Target: an electron affinity of 6.187 eV, give or take 0.200 eV. Candidates: 11 films with (001) faces that contain oxygen. Method: PBE in CP2K, one crystal per run. Before these calculations, the structures had been relaxed with r2SCAN. Here is the band gap of each candidate, known from earlier calculations:

| candidate | crystal structure | film | band gap (eV) |
|---|---|---|---|
| MgTiO3(001) | C2/m | 6.4 Å | 3.1 |
| SrHfO3(001) | Pnma | 11.5 Å | 3.7 |
| GeO2(001) | P4_12_12 | 18.0 Å | 2.2 |
| Ag4WO4(001) | I4/mmm | 4.8 Å | 1.4 |
| GeSnO4(001) | I4_1/a | 5.4 Å | 1.5 |
| Al2Si2O7(001) | C2/c | 13.2 Å | 4.7 |
| HfO2(001) | Pnma | 6.5 Å | 4.0 |
| MgTi2O5(001) | Cmcm | 15.0 Å | 2.2 |
| SnO2(001) | Pbcn | 7.9 Å | 0.6 |
| Mg4Zn3O7(001) | C2/m | 13.4 Å | 1.8 |
| Ag2CO3(001) | P2_1/m | 4.9 Å | 1.5 |

Among films with (001) faces that contain oxygen, a larger band gap has mostly gone with a smaller electron affinity in earlier results, so the search uses that. MgTiO3(001) first. Its electron affinity is 3.821 eV. The result is below the target, so we move to a smaller band gap. GeSnO4(001) has 1.5 eV and gives 6.183 eV. That settles it. This crystal is the one looked for.